Finding the biaxial strain in the (001) plane that gives Al4NiRhIr2 (P4mm) a chosen mean nearest-neighbour distance

We want to find the biaxial strain in the (001) plane at which Al4NiRhIr2 (P4mm) has a mean nearest-neighbour distance of 2.5809 Å, give or take 0.0009 Å. To do so, we run calculations with SevenNet-0 in SevenNet. It helps to keep in mind that the calculations cover just 0, +0.75, +1.5 and +2.25 %, and nothing beyond these settings.

Starting at 0 %, the calculation returns 2.5758 Å.

With the current result too low, physics offers a clear hint: stretching a crystal usually moves its atoms apart. Following that hint, the search moves to +1.5 %, which gives 2.5868 Å.

A straight line through the last two runs reaches the target at about +0.70 %. The nearest available setting is +0.75 %, which gives 2.5810 Å.

At +0.75 % we get 2.5810 Å, close enough to 2.5809 Å. The search is complete after three runs.